At which biaxial strain in the (0001) plane does the density of ScFeBi2O6 (R3) reach 7.17 g/cm³, within 0.02 g/cm³? We answer this with PBE calculations in CP2K. In this exercise, calculations are limited to 0, +1, +2 and +3 %.

The first run, at 0 %, gives 7.48 g/cm³. At this point the result is too high, and stretching a crystal usually lowers its density. The search therefore continues with +2 %, which yields 7.28 g/cm³. From a straight line through the last two points, the target should lie near +3.1 %. The closest setting we can use is +3 %, and there the result is 7.18 g/cm³. The result is within the tolerance, and the search is finished after three runs.